**Selecting among crystals that contain carbon by formation energy**

The aim is to find, among 8 crystals that contain carbon, a crystal whose formation energy comes to -0.3479 eV/atom within 0.0400 eV/atom. The formation energy of one candidate at a time is calculated with RPA@r2SCAN in VASP. The crystal structures used here had already been relaxed with r2SCAN+D3(BJ) before these calculations were run. For every candidate, the mean atomic mass is known in advance and is listed in the following table.

| candidate | mean atomic mass (u) |
|---|---|
| CO2 (rutile) | 14.7 |
| SiCN2 (Pmn2_1) | 17.0 |
| CS2 (rutile) | 25.4 |
| TeCO (R3m) | 51.9 |
| Se2C (rutile) | 56.7 |
| CSO (R3m) | 20.0 |
| SiP2C (Pmn2_1) | 25.5 |
| SeCO (R3m) | 35.7 |

The choice of candidates followed a trend seen in earlier results for crystals that contain carbon, where a higher mean atomic mass mostly comes with a higher formation energy.

The first candidate is TeCO, which gives -0.1543 eV/atom. Since the value lies above the target, the search moves to a lower mean atomic mass and takes SeCO (35.7 u), which yields -0.3734 eV/atom. This crystal is therefore the one the search was looking for, found after two runs.